Using PET-MAD-S 1.6 in UPET 0.3.1, we look for the biaxial strain in the (10-10) plane at which the in-plane stress of ZnAu5Pt6 (P-6m2) equals -4.3 GPa to within 0.4 GPa. Keep in mind that calculations are available only at -1.6, -0.8, +0.8 and +1.6 %, so the answer has to be one of these settings.

At -0.8 %, the first calculation yields -2.0 GPa.

So far the result is too high. Recall that more stretching needs more tensile stress. Following that, we try -1.6 % next and obtain -4.1 GPa. The target is met within the tolerance, and the search is complete.